We look for a crystal with an effective electron mass of 0.22 mₑ, give or take 0.02 mₑ, among 11 crystals of space group P-4m2. The effective electron mass is computed for one candidate after another, with r2SCAN in VASP.

The table below lists the band gap for each candidate, taken from earlier calculations.

```
candidate      band gap (eV)
Si3GeO8                5.519
HfSi3O8                5.248
Na4InBH8Cl2O8          4.285
Zn2TeS                 1.420
Pb2SeS                 0.602
ZrSi3O8                5.196
Hf4SiGeSn2O16          3.854
RbTiCuN2               1.016
ScIn5N6                0.415
ScAl5N6                3.109
AlInAs2                1.197
```

To pick the next candidate, it helps that in earlier results for crystals of space group P-4m2, those with a larger band gap mostly had a larger effective electron mass.

1. To start, we calculate HfSi3O8 and get 0.67 mₑ.
2. The value lies above the target, and Zn2TeS, whose band gap of 1.420 eV is smaller, is tried next. The result is 0.17 mₑ.
3. Below the target. ScAl5N6 has a larger band gap, 3.109 eV, and gives 0.57 mₑ.

The search stops here without a match. Going by the results so far and the rule that guided the search, the crystal we are after should have a band gap between 1.420 eV and 3.109 eV, but none of the candidates not yet tried falls in that range. The closest result came from Zn2TeS, at 0.17 mₑ. This took three runs in total.